We seek the biaxial strain in the (0001) plane that brings the strain normal to the plane of ZrTiPb2O6 (R3m) to 1.4 %, within 0.1 %, using PBEsol calculations in VASP 6.6.1. Runs can be made only at -1.6, -0.8, +0.8 and +1.6 %.

Run 1 (+1.6 %): −1.2 %. The value so far is too low. Since a crystal that is stretched in a plane usually gets thinner across it, the next setting is +0.8 %, on the side this indicates. It gives −0.6 %.

The linear estimate is about −1.87 %, and the nearest setting available is −1.6 %. It gives 1.3 %. The result lies within the tolerance around the target 1.4 %. The search stops after three runs.